For 8 crystals of space group Imm2 that contain rhodium, the question is which one reaches a formation energy of -0.22 eV/atom within 0.02 eV/atom. One candidate after another is calculated with PBEsol, using the unnamed plane-wave code.

Each candidate's volume per atom, from earlier calculations, appears in the table below.

\begin{tabular}{lr}
\hline
candidate & volume per atom (Å³) \\
\hline
PdRh7Mo & 13.8 \\
CrPd3Rh5 & 13.6 \\
NaLi2Lu3Rh3Sb3 & 17.5 \\
TaPd3Rh5 & 14.2 \\
Na2LiLu3Rh3Sb3 & 18.0 \\
V2CrRh5 & 13.0 \\
Pd3Rh5Mo & 14.0 \\
Pd3Rh5W & 14.0 \\
\hline
\end{tabular}

Previous results show a trend within crystals of space group Imm2 that contain rhodium: a larger volume per atom mostly goes with a lower formation energy. The search uses this to choose.

First in line is Na2LiLu3Rh3Sb3. Its calculated formation energy is -0.64 eV/atom. The value is below the target. Moving to a smaller volume per atom, the search turns to TaPd3Rh5 (14.2 Å³), which gives -0.23 eV/atom. This crystal is therefore the one sought, and the search ends.